**Crystals of space group P-3m1: screening by density**

The aim is to identify, among 11 crystals of space group P-3m1, a crystal with a density within 0.20 g/cm³ of 1.82 g/cm³. The density is obtained with PBEsol in VASP 6.6.1 for a single candidate at a time.

As a guide, the table below gives the mean atomic mass, which is known for every candidate:

| candidate | mean atomic mass (u) |
|---|---|
| ZnCd2Te3 | 112.17 |
| Y3Te2Se | 100.15 |
| Mg | 24.30 |
| Ge2Sb2Te5 | 114.09 |
| Si | 28.09 |
| Mg2GeSe3 | 59.69 |
| La2ScAs3 | 91.26 |
| Rb2BaO2 | 68.05 |
| CaCu2S2 | 46.26 |
| Li2RuN2 | 28.59 |
| KBr | 59.50 |

The selection is guided by a trend found earlier for crystals of space group P-3m1: those with a higher mean atomic mass tend to have a higher density. Starting with Mg2GeSe3, one obtains a density of 4.74 g/cm³. Since the value is too high, Mg is calculated next, its mean atomic mass (24.30 u) being lower. The result is 1.74 g/cm³. This crystal is the one sought, and the search concludes after two runs.